The question was what pressure brings the mean nearest-neighbour distance of Mn3Si (Pm-3n) to 2.2523 Å, give or take 0.0010 Å. I searched for the answer with PBEsol in VASP 6.6.1. The settings available to me are 0, 2, 4, 6 and 8 GPa, and nothing in between.

I began with 8 GPa, which gave 2.2420 Å.

The last result was too low, and since pressure usually brings the atoms closer together, 6 GPa was the sensible next setting. That run gave 2.2469 Å.

The last two runs, joined by a straight line, point to about 3.8 GPa. I went with 4 GPa, the closest I could do, which gave 2.2521 Å.

That meets the target: at 4 GPa the value is 2.2521 Å. It took three runs in all.